## Tuning the minimum direct gap of WMoO6 (Amm2) by varying the pressure

At which pressure does the minimum direct gap of WMoO6 (Amm2) come to 1.375 eV, within 0.007 eV? We answered this with PBE calculations in VASP 6.6.1. Only 0, 1.5, 3, 4.5 and 6 GPa are available as settings for the runs.

Starting at 0 GPa, we obtain 1.503 eV. The result of the first run was too high. That run used a setting at the end of the range, so only one side was left to search. With 1.5 GPa, the value was 1.442 eV. A straight line through the last two runs reaches the target at about 3.1 GPa. The nearest available setting is 3 GPa, which gives 1.395 eV. We went further in the same direction, to 4.5 GPa. This gives 1.358 eV. The target of 1.375 eV lies between the results for 3 GPa and 4.5 GPa. These settings are neighbours. Neither result is within the tolerance, so the search ends without a match. The closest result, 1.358 eV, came from 4.5 GPa. Interpolating linearly between the two gives about 3.8 GPa.